Using PBEsol in the unnamed plane-wave code, we search for the biaxial strain in the (001) plane that gives Si3CO8 (C2) a minimum direct gap of 5.768 eV, within a tolerance of 0.008 eV. Keep in mind that the runs are limited to -1.5, -0.75, 0, +0.75 and +1.5 %.

Our first calculation is at +1.5 %, and it gives 5.751 eV. We started at the edge of the range and landed too low. From here the search can only go one way, so we try +0.75 %. This gives 5.793 eV. The results for the neighbouring settings +0.75 % and +1.5 % bracket 5.768 eV, but both fall outside the tolerance. The nearest is +1.5 %, at 5.751 eV. If we interpolate in a straight line, the target sits at about +1.20 %.